The search covers 12 point defects in crystals that contain oxygen, looking for a change in volume per atom of 2.10 % give or take 0.20 %. Each candidate is calculated in turn, with r2SCAN+D3(BJ) in the unnamed code.

From earlier calculations, the candidates have the following values of distance to the site's neighbours.

```
candidate  crystal structure                      defect  mean distance to neighbours (Å)
AlInO3              P6_3/mmc  Si-doped, cell of 30 atoms                             1.76
ScNbO4                  P2/c  La-doped, cell of 24 atoms                             2.38
YCuO2                   R-3m  Hf-doped, cell of 28 atoms                             2.11
GeO2                P4_2/mnm   P-doped, cell of 48 atoms                             1.75
ZrSO                  P4/nmm  Sc-doped, cell of 24 atoms                             2.16
K2TaSbO6               Fm-3m   F-doped, cell of 40 atoms                             2.12
Sr2LaRuO6                R-3  Ca-doped, cell of 40 atoms                             2.25
K3Ta2NbO9             P4/mmm  Cl-doped, cell of 60 atoms                             2.40
MgGeO3                   R-3  Au-doped, cell of 40 atoms                             2.27
Ba2ScTaO6             P4/mmm  Cl-doped, cell of 40 atoms                             2.42
Mg2SiSnO6                 R3  Al-doped, cell of 40 atoms                             1.92
TiSiO4                  P2_1                     4.17% N                             1.79
```

Among point defects in crystals that contain oxygen, a larger distance to the site's neighbours has mostly gone with a larger change in volume per atom in earlier results. The search uses this as a guide, within point defects in crystals that contain oxygen. The search starts with Ca-doped Sr2LaRuO6, whose change in volume per atom comes out at −2.35 %. That is too low, so next comes a crystal with a larger distance to the site's neighbours: Cl-doped Ba2ScTaO6, at 2.42 Å. It gives 2.69 %. Joining the last two points with a straight line gives a distance to the site's neighbours near 2.40 Å. Cl-doped K3Ta2NbO9, with 2.40 Å, is nearest among the rest and gives 1.98 %. The crystal matches the target of 2.10 %, so no further crystals need checking.